This workflow searches for the thickness of a film with (001) faces that brings the net spin moment per atom of Fe (bcc) to 2.344 μB (tolerance 0.020 μB). Each run is a PBEsol calculation in VASP. Runs are possible at 4.2, 7, 9.8 and 12.6 Å and at no other setting.

The first run, at 4.2 Å, gives 2.746 μB. The first run used a setting at the end of the available range, and its result was too high. Only settings on one side therefore remain, and the next to try is 9.8 Å, which gives 2.409 μB. The step was not large enough. Going on to 12.6 Å gives 2.331 μB. That is within the tolerance of the target value, and no further runs are needed.